Exercise: choosing from crystals that contain lanthanum by minimum direct gap

Out of 12 crystals that contain lanthanum, the aim was to find one with a minimum direct gap of 4.2 eV, allowing 0.1 eV. Candidates were calculated one after another with HSE06 in the unnamed plane-wave code. Before these calculations, the crystal structures had been relaxed with PBE.

The table below listed the candidates with their mean atomic mass, which was known before the search began.

```
candidate          structure  mean atomic mass (u)
LiLaTiO4              P4/nmm                    37
KLaTi2O6                Pmm2                    37
NaSrLaTeO6             F-43m                    47
LaTaO4                 P-4m2                    64
LaB3O6                    C2                    27
LaScAl2O6              P-3m1                    33
LaTaP2Cl2               R-3m                    75
LaLuAl2O6                R32                    46
LaYAl2O6                 R32                    38
LaAlO3                I4/mcm                    43
KLaSn2O6                Pmm2                    51
LaAlO3      cubic perovskite                    43
```

Among crystals that contain lanthanum, earlier results showed that the minimum direct gap was mostly smaller where the mean atomic mass was higher. The search followed this trend. The search started with LaScAl2O6. Its minimum direct gap was 5.4 eV. The last value exceeded the target, so LaAlO3 (I4/mcm), with its higher mean atomic mass of 43 u, was calculated next, giving 5.1 eV. Treating the last two results as lying on a straight line suggested a mean atomic mass of about 73 u, so LaTaP2Cl2, with 75 u, was calculated next, yielding 0.3 eV. The value lay below the target, so the search moved to a lower mean atomic mass. For LaLuAl2O6, with 46 u, the calculation gave 6.7 eV. Being too high, the result led to the choice of LaTaO4, a crystal with a higher mean atomic mass of 64 u, which yielded 4.1 eV. With the value inside the tolerance around the target of 4.2 eV, this crystal was the answer, found after five runs.